Search for the biaxial strain in the (001) plane that yields a target volume per atom in Hf6C5 (C2/m)

The biaxial strain in the (001) plane at which the volume per atom of Hf6C5 (C2/m) reaches 13.95 Å³, within 0.03 Å³, is determined from PET-MAD-S 1.6 calculations performed with UPET. Runs could be performed at 0, +0.8, +1.6 and +2.4 % only.

The search is started at 0 %, where 13.60 Å³ is obtained. +1.6 % was tried next, because the value so far was too low and stretching a crystal usually gives it more volume. It gave 13.94 Å³. The result falls within the tolerance, and the search was terminated at this point.